Exercise: screening crystals that contain oxygen by elastic constant C44

Which of 10 crystals that contain oxygen has an elastic constant C44 of 75 GPa, within 5 GPa? The elastic constant C44 is calculated with PBEsol in SIESTA, one candidate at a time.

The table below lists the formation energy for each candidate, taken from earlier calculations.

```
candidate,formation energy (eV/atom)
GeSnO3 (cubic perovskite),-1.0101
LiTaO2 (P6_3/mmc),-2.5735
Cu3IO (Pm-3m),-0.0812
GeO2 (rutile),-1.6427
Zr2NbO6 (P-3m1),-3.3001
Cs2TaNbO6 (Fm-3m),-2.5918
HfNbO4 (I-4m2),-3.1420
ZrHfPb2O6 (P4/mmm),-2.6191
K3IO (Pm-3m),-1.4562
MgTaO3 (cubic perovskite),-2.4111
```

Earlier calculations on crystals that contain oxygen show that the elastic constant C44 mostly decreases as the formation energy increases. This rule, which we apply only to crystals that contain oxygen, guides the choice.

For the first candidate, Cu3IO, we obtain an elastic constant C44 of 11 GPa. We are below the target, so we move to K3IO, with a lower formation energy of -1.4562 eV/atom. Its result is 13 GPa. The value falls short, which points to a crystal with a lower formation energy. For Cs2TaNbO6 (formation energy -2.5918 eV/atom) the calculation yields 120 GPa. The linear estimate from the last two results is a formation energy of about -2.1142 eV/atom. We take MgTaO3, whose formation energy of -2.4111 eV/atom is nearest, and obtain 18 GPa. Too low. We therefore choose LiTaO2, whose formation energy is lower (-2.5735 eV/atom), and find 73 GPa. We have found the crystal we were looking for, which ends the search.